### A crystal with the wanted linear thermal expansion coefficient at 300 K among crystals that contain arsenic

Which of 10 crystals that contain arsenic has a linear thermal expansion coefficient at 300 K of 6.7 ×10⁻⁶/K, within 0.3 ×10⁻⁶/K? We calculate the linear thermal expansion coefficient at 300 K for one candidate at a time, with PET-OMAD-S in UPET 0.3.1.

The formation energy of each candidate is known from earlier calculations:

```
candidate   structure  formation energy (eV/atom)
Al4SbAs2P       P-42m                     -0.3540
Al2GaSbAs2      I-4m2                     -0.2628
AlGa2As3         P3m1                     -0.3491
ScCuAs2        P4/nmm                     -0.7593
Ga4SbAs3        I-42m                     -0.2518
MoAs           I4_1md                     -0.2525
BaMg2SbAs        C2/m                     -0.8465
TaAs2            C2/m                     -0.5211
In3SbAsP           Cm                     -0.1411
AlIn2As3        I-4m2                     -0.2635
```

In earlier results for crystals that contain arsenic, the linear thermal expansion coefficient at 300 K is mostly smaller where the formation energy is higher. This is used to pick candidates. Starting with AlGa2As3, we obtain a linear thermal expansion coefficient at 300 K of 5.1 ×10⁻⁶/K. The value falls short, so we choose a lower formation energy. TaAs2, with -0.5211 eV/atom, gives 6.8 ×10⁻⁶/K. This crystal fits the target within tolerance, so the search stops here.